# Searching among crystals with the fluorite structure for a given Debye temperature

We look among 8 crystals with the fluorite structure for one with a Debye temperature of 226.0 K, within 10.0 K. The candidates are calculated one after the other with MACE-MPA-0, using MACE. For each candidate we already know the mean atomic mass, as listed below.

```
candidate,mean atomic mass (u)
VH2,17.7
SrI2,113.8
ZrO2,41.1
NiAs2,69.5
NbO2,41.6
HfO2,70.2
SrCl2,52.8
CdF2,50.1
```

Within crystals with the fluorite structure, earlier calculations suggest that a higher mean atomic mass usually comes with a lower Debye temperature. That tendency guides which candidate is tried next.

The search begins with CdF2, for which the calculation gives 274.8 K. Since the value exceeds the target, the next candidate should have a higher mean atomic mass. This is SrCl2, at 52.8 u, which yields 229.8 K. This crystal meets the requirement, and the search is complete.